# Finding the biaxial strain in the (0001) plane at which GaInAsP (P3m1) reaches a target density

For GaInAsP (P3m1), which biaxial strain in the (0001) plane brings the density to 5.150 g/cm³? We accept a result within 0.009 g/cm³. Calculations are done with PBEsol, using VASP. The available settings are -2.4, -1.6, -0.8 and 0 %. No other values can be run.

The search begins at 0 %, where the value is 5.020 g/cm³. We try −0.8 % next, because the value is too low and stretching a crystal usually lowers its density. The run gives 5.082 g/cm³. The linear estimate from the last two runs is about −1.68 %. We take −1.6 %, the closest available setting. The result is 5.145 g/cm³. Close enough. The search stops after three runs.